# Looking through crystals that contain nitrogen for a suitable band gap

Using GPAW 26.7.0 with WC, the band gap is calculated for one candidate at a time, to find which of 11 crystals that contain nitrogen has a value of 0.716 eV, within 0.090 eV. For the relaxation of the crystal structures, r2SCAN was used, a different method from the one behind these values.

Each candidate's mean atomic mass is known in advance and appears in the table below.

```
candidate   structure  mean atomic mass (u)
Sr6BiSbN2       Fm-3m                    88
Sc3Al2InN6         Cm                    32
Hf2Nb3C2N3       Imm2                    70
TaVN2             P-6                    65
ZrHf3N4         Pm-3m                    85
ZrHfN2           P3m1                    74
GaInN2           R-3m                    53
Ga3InN4          P3m1                    48
Y2C3N6           C2/m                    27
Ga2In2AsN3         Pm                    61
Li14P2N6O3        P-3                    12
```

For crystals that contain nitrogen, previous calculations suggest that a higher mean atomic mass usually goes together with a smaller value of the band gap. The search made use of this trend. For the first candidate, Sc3Al2InN6, the calculated band gap is 1.159 eV. The result lies above the target, so GaInN2 is tried next, as its mean atomic mass is higher (53 u). It gives 0.476 eV. The last two results give a straight line. The target lies at a mean atomic mass of about 46 u. Of the candidates left, Ga3InN4 is closest (48 u). It gives 0.671 eV. This matches the target of 0.716 eV within the tolerance, so the search among the crystals ends here.